At which pressure does the lattice parameter c of Mo2TeSe2S (P3m1) reach 12.5333 Å, within 0.0300 Å? We answer this with PBE+D3(BJ) calculations in GPAW. Runs can be performed at 0, 2, 4, 6 and 8 GPa, but not at any intermediate setting.

Our first run is at 0 GPa and gives 12.7957 Å. So far the value is too high. We know that pressure usually shortens the lattice parameters, so the search continues with 2 GPa and obtains 12.5336 Å. This matches the target of 12.5333 Å within the tolerance, so the search ends.